We have 9 crystals of space group P4_2/mnm. We want one whose elastic constant C33 is 334 GPa, give or take 9 GPa. Candidates are calculated one by one with SevenNet-l3i5 in SevenNet. We start from known values. Earlier calculations give the formation energy listed here for each candidate.

```
candidate  formation energy (eV/atom)
MgSb2O6                        -1.758
ZnBi2O6                        -0.922
MgBi2O6                        -1.239
Na3AgO3                        -0.989
Al3Co                          -0.414
LuPd4P2                        -0.807
LuCo4P2                        -0.801
CuBi2O6                        -0.696
Zn3Co                          -0.072
```

For crystals of space group P4_2/mnm, earlier results link formation energy and elastic constant C33. Where the formation energy is higher, the elastic constant C33 is mostly lower. That steers the search.

LuPd4P2 comes first. Its elastic constant C33 is 141 GPa.

This is below the target. Next comes MgSb2O6, whose formation energy is lower: -1.758 eV/atom. It gives 352 GPa.

A higher formation energy should bring the value down. So we try MgBi2O6, at -1.239 eV/atom. The result is 241 GPa.

The search ends here without a match. The results so far and the rule behind the search suggest that the wanted crystal should have a formation energy between -1.758 eV/atom and -1.239 eV/atom. None of the untried candidates falls in that range. The closest result was that of MgSb2O6, at 352 GPa.